The biaxial strain in the (001) plane at which the volume per atom of CoCu3Au2 (P2/m) attains 13.87 Å³, within 0.01 Å³, was located by means of PET-OMat-S calculations in UPET 0.3.1. Runs are available at -0.5, 0, +0.5 and +1 % and at no other settings.

At +1 %, the initial run gave a value of 13.97 Å³. The next setting, +0.5 %, was selected on physical grounds: the value so far was too high, and stretching a crystal usually gives it more volume. This run gave 13.89 Å³. Since the step did not go far enough, the next point was taken beyond it, at 0 %, giving 13.82 Å³. No setting met the tolerance. The target of 13.87 Å³ lies between the results for 0 % and +0.5 %, which are neighbouring settings, but neither result is close enough. The nearer of the two is +0.5 %, with 13.89 Å³, and linear interpolation between them places the target at about +0.36 %.